Which of the films with (10-10) faces had the density of states near the Fermi level we wanted

Among 8 films with (10-10) faces, we looked for a crystal whose density of states near the Fermi level came to 0.31 states/eV per atom, to within 0.02 states/eV per atom, running r2SCAN+SOC in the unnamed code for one candidate at a time.

Here is the mean nearest-neighbour distance for each candidate, as known from earlier calculations.

| candidate | crystal structure | film | mean nearest-neighbour distance (Å) |
|---|---|---|---|
| AgPtBi2(10-10) | P-3m1 | 11.5 Å | 2.8106 |
| TaN(10-10) | P-62m | 16.3 Å | 2.0798 |
| Ta3Nb2N5(10-10) | – | 7 Å, Nb at the surface | 2.0733 |
| Ti2ReWSi2(10-10) | – | 8 Å, W at the surface | 2.4900 |
| Ti2ReMoSi2(10-10) | – | 8 Å, Mo at the surface | 2.4814 |
| TiReSi(10-10) | – | 8 Å, Re at the surface | 2.4799 |
| WB3(10-10) | R-3m | 7.5 Å | 1.8169 |
| Ta3V2N5(10-10) | – | 7 Å, V at the surface | 2.0210 |

Among films with (10-10) faces, earlier results showed a larger mean nearest-neighbour distance mostly going with a higher density of states near the Fermi level, and that guided which candidate we picked.

The search began with Ta3Nb2N5(10-10), at 0.41 states/eV per atom. To bring the value down, the next pick had a smaller mean nearest-neighbour distance. It was Ta3V2N5(10-10), whose mean nearest-neighbour distance was 2.0210 Å, and the result was 0.49 states/eV per atom. This time the rule of thumb failed. Ta3V2N5(10-10) took us further from the target, so the mean nearest-neighbour distance was not all that counted. We kept going. With the result above the target, we chose WB3(10-10), which had a smaller mean nearest-neighbour distance at 1.8169 Å, and got 0.30 states/eV per atom. This was the crystal we wanted, so we stopped there.